Our target is a uniaxial stress of -3.12 GPa for Ba2HfTiO6 (P4/mmm), within 0.30 GPa, and the setting to vary is the strain along [100] under uniaxial stress. Each run is a PBEsol calculation in VASP. The calculations can only be run at a fixed set of settings, however: -1, -0.5, +0.5 and +1 %.

At +0.5 %, the starting point, the result is 1.41 GPa. At this point the value is too high. It is well established that more stretching needs more tensile stress, so -0.5 % is the sensible next step. It gives -1.48 GPa. On a straight line through the last two points, the target falls at about -1.07 %. The closest setting we can use is -1 %, and it yields -3.04 GPa. This falls within the tolerance of the target, and the search ends after three runs.